The task is to find the shear strain between [001] and [110] at which ThO2 (fluorite) has a mean nearest-neighbour distance of 2.374 Å, to within 0.002 Å. Calculations with PBEsol, performed in the unnamed plane-wave code, provide the answer. The setup permits calculations at 0, +1.8, +3.6 and +5.4 %, and no other values can be chosen.

The first run, at 0 %, gives 2.406 Å.

An initial value above the target, obtained at the limit of the range, left settings on only one side to try. Next was +3.6 %: 2.374 Å. This agrees with the target of 2.374 Å within the tolerance, which concludes the search after two runs.